# Tuning the volume per atom of Mn2Al (I4/mmm) through the share of Mn replaced by Re

Question: at which share of Mn replaced by Re does the volume per atom of Mn2Al (I4/mmm) reach 12.33 Å³, within 0.10 Å³? Calculations with SOGGA in VASP 6.6.1 answer it. Runs are possible only at 0, 25, 50, 75 and 100 %.

First run at 100 %: 14.02 Å³. Because the first run already sits at the end of the available range and its result is too high, the search continues on the one remaining side with 75 %, which yields 13.41 Å³. A straight line through the two latest runs hits the target at about 31 %. At 25 %, the nearest available setting, the result is 11.97 Å³. The results at 25 % and 75 % bracket the target. The next run, at 50 %, gives 12.61 Å³. Between the neighbouring settings 25 % and 50 % the result crosses the target 12.33 Å³, yet both miss the tolerance. 50 % is the closest, at 12.61 Å³, and a straight line between the two results meets the target at roughly 39 %.